Task: among 11 crystals of space group Cmmm, find one with a formation energy of −1.226 eV/atom ± 0.100 eV/atom. Candidates are calculated one by one with MACE-MPA-0 in MACE. Earlier calculations give the mean nearest-neighbour distance of all candidates. They are collected in the following table.

```
candidate   mean nearest-neighbour distance (Å)
NaLiTa2O6                                  2.09
CdSn2Pb3S6                                 2.83
Fe2Co3Pt                                   2.47
HfTaCo4Ge4                                 2.41
WSiGe                                      2.63
ScAsO4                                     1.89
Co2NiPd                                    2.56
MnFe2Ni9                                   2.49
LaGdRu4Si4                                 2.56
HfTi2Pb3O9                                 2.11
Zr2TiSiO8                                  1.90
```

In earlier results for crystals of space group Cmmm, the formation energy is mostly higher where the mean nearest-neighbour distance is larger. This was taken as a guide for the search among crystals of space group Cmmm.

First run, NaLiTa2O6: formation energy −2.793 eV/atom.

Below target, hence a candidate with a larger mean nearest-neighbour distance: MnFe2Ni9 (mean nearest-neighbour distance 2.49 Å) gives −0.105 eV/atom.

Linear estimate: mean nearest-neighbour distance about 2.32 Å. The closest remaining candidate is HfTaCo4Ge4, at 2.41 Å. Result: −0.244 eV/atom.

To bring the value down, HfTi2Pb3O9 is calculated (mean nearest-neighbour distance 2.11 Å, smaller): −2.523 eV/atom.

Closest result so far: −0.244 eV/atom, for HfTaCo4Ge4. By the guiding rule and the computed values, the wanted mean nearest-neighbour distance should fall between 2.11 Å and 2.41 Å. No untried candidate is found there, so the search toward −1.226 eV/atom is closed after four runs.